## Strain along [111] under uniaxial stress and the volume per atom of Ba2ZrPbO6 (Fm-3m)

This section determines the strain along [111] under uniaxial stress at which the volume per atom of Ba2ZrPbO6 (Fm-3m) reaches 15.283 Å³, within 0.007 Å³, using vdW-DF-C09 calculations in SIESTA 5.4.2. Calculations are available only at the settings -1, -0.5, 0, +0.5 and +1 %.

A first calculation at −0.5 % yields 15.317 Å³. The value obtained so far is too high. Since stretching a crystal usually gives it more volume, the next run uses −1 %, which gives 15.283 Å³. With the result inside the tolerance, the search is complete after two runs.